# Choosing the pressure for a wanted band gap of LaLuO3 (P3m1)

Aim: find the pressure at which LaLuO3 (P3m1) has a band gap of 6.043 eV, within 0.004 eV, using HSE06@PBE in GPAW. The geometries used here were relaxed with PBEsol beforehand. Runs are possible only at 0, 3, 6 and 12 GPa.

At 12 GPa, the first run gives 6.133 eV. Because the first run already sits at the end of the available range and its result is too high, the search continues on the one remaining side with 6 GPa, which yields 6.084 eV.

Drawing a straight line through the last two results puts the target near 1.0 GPa. The closest available setting is 0 GPa, which gives 6.045 eV. The target, 6.043 eV, is reached within tolerance, so the search ends here after three runs.

The runs described above are listed below in the order they were made.

```
pressure (GPa)  band gap (eV)
12                      6.133
6                       6.084
0                       6.045
```